Which of 11 crystals of space group I-42d has an effective electron mass of 0.14 mₑ, within 0.01 mₑ? The effective electron mass is calculated with PBEsol in GPAW 26.7.0, one candidate at a time. The following table lists the band gap of the candidates. All values come from earlier calculations.

```
candidate	band gap (eV)
SnS2	1.707
SiO2	5.798
Mg2SiO4	4.597
NaInS2	1.955
NaAlTe2	2.150
ZnSiP2	1.162
AlAuS2	0.736
NaInSe2	1.402
AlAgS2	1.786
GeO2	3.602
KInSe2	1.333
```

The choice follows a trend seen in earlier results for crystals of space group I-42d. Those with a larger band gap mostly have a larger effective electron mass.

The search begins with KInSe2, which gives an effective electron mass of 0.24 mₑ. Since the result is too high, AlAuS2 comes next. Its band gap of 0.736 eV is smaller. The calculation gives 0.14 mₑ. This crystal meets the target of 0.14 mₑ. No more candidates need testing.